## Searching crystals of space group P-3m1 for a target minimum direct gap

Among 9 crystals of space group P-3m1, we look for a minimum direct gap of 1.791 eV within 0.080 eV, computing each candidate with r2SCAN in VASP 6.6.1. We first relax all structures with PBE+D3(BJ) and then run the calculations on them.

The following table gives the known mean atomic mass of each candidate:

| candidate | mean atomic mass (u) |
|---|---|
| Hf3Se2S4 | 91.3 |
| W2SeS3 | 90.5 |
| In2S3 | 65.2 |
| ZrMo2O8 | 37.4 |
| ZrTe2O8 | 43.1 |
| PtSn2S6 | 69.4 |
| Ga2S3 | 47.1 |
| MgAl2SiO6 | 20.2 |
| Al2S3 | 30.0 |

Among crystals of space group P-3m1, a higher mean atomic mass has mostly gone together with a smaller minimum direct gap in earlier results, and the search makes use of this.

1. We begin with Al2S3 and find 2.212 eV.
2. This is too high, so we take a crystal with a higher mean atomic mass next: ZrTe2O8, whose mean atomic mass is 43.1 u. It gives 3.197 eV.
3. The result for ZrTe2O8 moves away from the target, against the rule of thumb. The mean atomic mass is not all that counts. We continue the search. Since the result is too high, we go to a higher mean atomic mass: W2SeS3, at 90.5 u, gives 1.813 eV.

This crystal matches the target of 1.791 eV, and the search stops after three runs.